**Search over biaxial strain in the (0001) plane for a chosen strain normal to the plane of WN (WC type)**

For WN (WC type), the biaxial strain in the (0001) plane giving a strain normal to the plane of −2.0 %, to within 0.2 %, was sought through a series of calculations with r2SCAN in VASP. Calculations could be carried out only at -3, -1.5, +1.5 and +3 %.

Starting at −1.5 %, the calculation returned 1.3 %. The result up to this point was too high. Because a crystal that is stretched in a plane usually gets thinner across it, the setting was changed to +1.5 %. This gave −1.2 %.

A straight line through the last two runs reached the target at about +2.5 %. The nearest available setting, +3 %, gave −2.1 %. The result lay within the tolerance around the target of −2.0 %, so no further run was made.